The aim here is to find the share of S replaced by Se at which the lattice parameter a of HgS (zinc blende) reaches 6.130 Å, within 0.010 Å. Calculations with RPBE+D3 in VASP provide the answer. Because runs can only be performed at 0, 25, 50, 75 and 100 %, the question comes down to choosing among these settings.

The search begins at 50 %, where the result is 6.087 Å.

That is too low, but a single run does not reveal which way to go, so a second run follows at 100 %. It gives 6.225 Å.

A linear estimate from the last two runs points to roughly 66 %, so the next run uses the nearest available setting, 75 %, and yields 6.156 Å.

No available setting delivers the target of 6.130 Å within the tolerance. It lies between the results of the neighbouring settings 50 % and 75 %, of which 75 % is closer at 6.156 Å. Drawing a straight line between those two results suggests the target would be met at around 66 %.